A band gap of 1.153 eV, within 0.050 eV, is sought among 8 films that contain indium. The band gap of each candidate is obtained separately from a PBE calculation in GPAW. Earlier calculations have already provided the mean nearest-neighbour distance of every candidate, summarised in the table that follows.

| candidate | crystal structure | film | mean nearest-neighbour distance (Å) |
|---|---|---|---|
| Hf4InAg(100) | C2/m | 5.8 Å | 2.9833 |
| In5As2P3(100) | Imm2 | 8.6 Å | 2.5733 |
| AlGa3InAs5(010) | Cm | 8.3 Å | 2.4935 |
| Al2In2BP5(010) | Cm | 7.7 Å | 2.2353 |
| Li3In(100) | I4/mmm | 8.4 Å | 2.8674 |
| InBP2(11-20) | R3m | 3.7 Å | 2.0500 |
| InTe(110) | rock salt | 15.6 Å | 3.0771 |
| InAu3(100) | Pmmn | 9.6 Å | 2.9701 |

The choice is guided by earlier results for films that contain indium, in which the band gap mostly falls as the mean nearest-neighbour distance rises.

The search opens with InAu3(100), for which the result is 0.000 eV. The value is too low, which points to a smaller mean nearest-neighbour distance. The next choice, Al2In2BP5(010) at 2.2353 Å, yields 1.230 eV. To bring the result down, a crystal with a larger mean nearest-neighbour distance is needed, and In5As2P3(100), with a mean nearest-neighbour distance of 2.5733 Å, gives 1.045 eV. A linear estimate through the previous two points places the target at a mean nearest-neighbour distance near 2.3760 Å. Of the untried candidates, AlGa3InAs5(010) with 2.4935 Å lies closest and comes out at 1.141 eV. This result lies within the tolerance, and the crystal is the one sought.